**Screening crystals that contain iron for a given transverse speed of sound**

Aim: among 11 crystals that contain iron, find one with a transverse speed of sound of 3.31 km/s (tolerance 0.05 km/s). Each candidate is calculated in turn with MACE-MPA-0, using MACE.

Previously calculated mean nearest-neighbour distance per candidate:

```json
[
  {"candidate": "Fe2CoPt (P2/m)", "mean nearest-neighbour distance (Å)": 2.609},
  {"candidate": "La2AlFeO6 (Fm-3m)", "mean nearest-neighbour distance (Å)": 2.074},
  {"candidate": "Fe3As (Pm-3n)", "mean nearest-neighbour distance (Å)": 2.367},
  {"candidate": "Mn2FeCo5 (I4/mmm)", "mean nearest-neighbour distance (Å)": 2.469},
  {"candidate": "MnFe2Ni5Pd4 (Pmm2)", "mean nearest-neighbour distance (Å)": 2.569},
  {"candidate": "InFeCo2 (P4/mmm)", "mean nearest-neighbour distance (Å)": 2.539},
  {"candidate": "TaFeSb (half-Heusler)", "mean nearest-neighbour distance (Å)": 2.557},
  {"candidate": "MnAlFe2 (Heusler)", "mean nearest-neighbour distance (Å)": 2.472},
  {"candidate": "Al3Fe4 (I4/mmm)", "mean nearest-neighbour distance (Å)": 2.501},
  {"candidate": "Mn3Fe5 (Im-3m)", "mean nearest-neighbour distance (Å)": 2.441},
  {"candidate": "FeCoW4B4 (C2/m)", "mean nearest-neighbour distance (Å)": 2.105}
]
```

Guide for the search: among crystals that contain iron, the mean nearest-neighbour distance and the transverse speed of sound have mostly moved in opposite directions in earlier results, a larger mean nearest-neighbour distance going with a lower transverse speed of sound. Run 1: Fe2CoPt, with a transverse speed of sound of 2.23 km/s. The value is too low, so the next pick has a smaller mean nearest-neighbour distance. Fe3As, with 2.367 Å, gives 2.61 km/s. Result below target. Next candidate FeCoW4B4, whose mean nearest-neighbour distance of 2.105 Å is smaller. It gives 3.78 km/s. Search finished after three runs with no match. On the present results and the search rule, the mean nearest-neighbour distance wanted lies between 2.105 Å and 2.367 Å. The untried candidates all fall outside that range. Of those calculated, FeCoW4B4 came closest, at 3.78 km/s.